Which of 12 crystals that contain nitrogen has a density of 14.20 g/cm³, within 0.30 g/cm³? Candidates are calculated one at a time with PBEsol in Quantum ESPRESSO 7.5. The table gives the known mean atomic mass for every candidate.

```
candidate          mean atomic mass (u)
Ti2CN (Cm)                         30.4
TiNbN2 (R3m)                       42.2
TaNbN2 (Imm2)                      75.5
Hf3Nb3CN5 (P2/m)                   74.7
ZrNbN2 (Pmmn)                      53.0
Zr3Ge3N8 (R-3m)                    43.1
V3InN4 (Pm-3m)                     40.5
YSc4AlN6 (Cm)                      31.6
ScGa3N4 (Pm-3m)                    38.8
Zr7HfC5N3 (Cm)                     57.4
Hf3W2MoN6 (P-62m)                  90.3
HfTi5C2N2 (C2)                     47.0
```

Earlier results are available for crystals that contain nitrogen. They show that the density mostly rises with the mean atomic mass, so a higher mean atomic mass points to a higher density. This guides the selection.

The first calculation, for Hf3Nb3CN5, gives 11.20 g/cm³.

Too low a result calls for a higher mean atomic mass. The candidate Hf3W2MoN6, at 90.3 u, gives 14.14 g/cm³.

The result agrees with the target of 14.20 g/cm³ within the tolerance. This crystal is the one looked for.